This section determines the strain along [0001] under uniaxial stress for which the transverse strain of ScAlGaInO6 (R3) is 0.266 % within 0.030 %. All runs use CHGNet 0.3.0 in the chgnet package. Runs are available at -1, -0.5, +0.5 and +1 % and at no intermediate or further settings.

At +1 %, the first calculation gives −0.267 %. It is known that a crystal that is stretched in one direction usually shrinks across it. With the current value too low, this points to −0.5 % as the next setting. The run gave 0.130 %. From the last two runs, a linear estimate gives roughly −1.01 %. The next run is therefore at −1 %, the nearest possible setting, and gives 0.255 %. The result is within the tolerance, which ends the search. In total, three runs were needed.